**The band gap of crystals of space group I-4 that contain oxygen: a search for a given value**

Calculations with PBE0@PBE in GPAW are performed on one candidate at a time to find which of 13 crystals of space group I-4 that contain oxygen has a band gap of 6.98 eV, within 0.10 eV. Prior to these calculations, the structures were relaxed with PBE.

The mean atomic mass is already known for each candidate and is listed in the following table.

| candidate | mean atomic mass (u) |
|---|---|
| ZrHfSiGeO8 | 41.5 |
| SiGeO4 | 27.5 |
| AlAsO4 | 27.7 |
| ZrHfGe2O8 | 45.2 |
| Ba2WMoO8 | 56.9 |
| SnSiO4 | 35.1 |
| SnCO4 | 32.5 |
| AlNO4 | 17.5 |
| SrCaZrHfO6 | 49.3 |
| ZrHfSi2O8 | 37.8 |
| SiO2 | 20.0 |
| HfSnO4 | 60.2 |
| AlPO4 | 20.3 |

Among crystals of space group I-4 that contain oxygen, a higher mean atomic mass has been found in earlier results to go mostly with a smaller band gap, and the selection was guided accordingly.

The first crystal examined is SnCO4, and its band gap is 5.10 eV. To raise the result, a crystal with a lower mean atomic mass is selected: AlNO4 (17.5 u). Its calculation yields 8.56 eV. The last two results, joined by a straight line, indicate a mean atomic mass of approximately 24.3 u. The candidate closest to this, SiGeO4 (27.5 u), gives 7.31 eV. From a straight line through the last two points, the target is expected near a mean atomic mass of 30.1 u. Among those remaining, AlAsO4 (27.7 u) is nearest, and its calculation gives 6.98 eV. This crystal meets the target within the tolerance and is thus the one being looked for.